The goal is the biaxial strain in the (010) plane at which Zn4S3O (Cm) has a minimum direct gap of 1.921 eV, to within 0.020 eV. Each run uses HSE06@PBE in GPAW 26.7.0. PBEsol was used for the relaxation that preceded these calculations. The available settings are -2.4, -1.2, 0, +1.2 and +2.4 %. No others can be computed.

A first calculation at -2.4 % gives 1.977 eV.
The result is too high, and the first run sat at the edge of the range. So only one direction is left. Running 0 % gives 1.874 eV.
A linear estimate from the last two points gives about -1.1 %. We run the closest available setting, -1.2 %, and get 1.917 eV.
This meets the target, 1.921 eV, within the tolerance. The search took three runs.

Here are all the runs, in the order they were done.

<table>
<tr><th>strain (%)</th><th>minimum direct gap (eV)</th></tr>
<tr><td>-2.4</td><td>1.977</td></tr>
<tr><td>0</td><td>1.874</td></tr>
<tr><td>-1.2</td><td>1.917</td></tr>
</table>